At which pressure does the density of GaB5P3N3 (Amm2) reach 2.85 g/cm³, within 0.01 g/cm³? Calculations with PBE+D3(BJ) in VASP answer this. Calculations can be done at 0, 0.5, 1 and 1.5 GPa and at no other setting.

At 0 GPa, the first run gives 2.75 g/cm³.

It is known that pressure raises the density. With the current value too low, the search continues at 1 GPa, which yields 2.85 g/cm³. This is within the tolerance, and the search ends.